Which of the crystals that contain oxygen has the wanted density of states near the Fermi level

The task: among 10 crystals that contain oxygen, find one with a density of states near the Fermi level of 0.165 states/eV per atom, within 0.020 states/eV per atom. Each candidate is calculated in turn with vdW-DF-cx in VASP 6.6.1. The geometry was not relaxed here. That step used r2SCAN beforehand. The mean atomic mass of each candidate is already known:

| candidate | structure | mean atomic mass (u) |
|---|---|---|
| SrRuO3 | I4/mcm | 47.34 |
| PdPb2O3 | Immm | 94.80 |
| Bi2TeO2 | I4/mmm | 115.51 |
| Sr2HfRuO6 | C2/m | 55.08 |
| Ba2PdO3 | Immm | 71.51 |
| In2TeO2 | I4/mmm | 77.85 |
| AlWO4 | Cmmm | 45.80 |
| FePbO2 | Cmcm | 73.76 |
| TiBiO3 | R-3c | 60.97 |
| Al2TeO2 | I4/mmm | 42.71 |

We can use a trend here. Earlier results for crystals that contain oxygen show that the density of states near the Fermi level is mostly lower where the mean atomic mass is higher. This points to the next candidate.

1. Candidate one is FePbO2. Its calculated density of states near the Fermi level is 0.798 states/eV per atom.
2. Above target, so the search turns to a higher mean atomic mass. Bi2TeO2 has 115.51 u and gives 0.051 states/eV per atom.
3. The value is below the target. Next is PdPb2O3, with a lower mean atomic mass of 94.80 u. It gives 0.145 states/eV per atom.

It meets the tolerance. This crystal is the answer, found after three runs.